We search 13 crystals that contain carbon for a band gap of 1.0 eV, within 0.1 eV, and calculate the band gap for one candidate at a time with HSE06@PBE in GPAW 26.7.0. For the geometry, we rely on a prior relaxation with PBE. We already know the mean atomic mass of all candidates, as the following table shows.

| candidate | mean atomic mass (u) |
|---|---|
| CO2 (C2/c) | 15 |
| NaLi3C2O6 (C2/m) | 14 |
| Cs2PdC2 (P-3m1) | 79 |
| NaCNO (R3m) | 16 |
| SiC2 (P3m1) | 17 |
| SnCO4 (I-4) | 32 |
| Si8GeSnC10 (C222) | 27 |
| Na2CO3 (P6_3/mmc) | 18 |
| Si3GeC4 (R3m) | 26 |
| MgCN2 (R-3m) | 16 |
| GeC7 (P-43m) | 20 |
| SiC7 (P-43m) | 14 |
| HfC (zinc blende) | 95 |

Among crystals that contain carbon, a higher mean atomic mass mostly goes with a smaller band gap, according to earlier results. This guides which candidate I pick next.

1. We start with SnCO4, whose band gap comes out at 4.3 eV.
2. This is above the target, so we pick a crystal with a higher mean atomic mass next: Cs2PdC2, with a mean atomic mass of 79 u. It gives 2.7 eV.
3. Since the last value is too high, the next candidate is HfC, with a higher mean atomic mass of 95 u. We obtain 1.0 eV.

That is close enough to 1.0 eV, and the search ends with this crystal.